At which pressure does the lattice parameter a of LiAl (Fd-3m) reach 6.17 Å, within 0.02 Å? Calculations with PET-MAD-S 1.6 in UPET answer this. Calculations are available only at the following settings: 0, 4, 8 and 12 GPa.

We start at 0 GPa and obtain 6.34 Å. The value so far is too high. Since pressure usually shortens the lattice parameters, the next setting should lie on the side this indicates, so we try 8 GPa. It gives 6.05 Å.

A straight line through the last two runs reaches the target at about 4.7 GPa. The nearest available setting is 4 GPa, which gives 6.17 Å. The result lies within the tolerance, so no further runs are needed.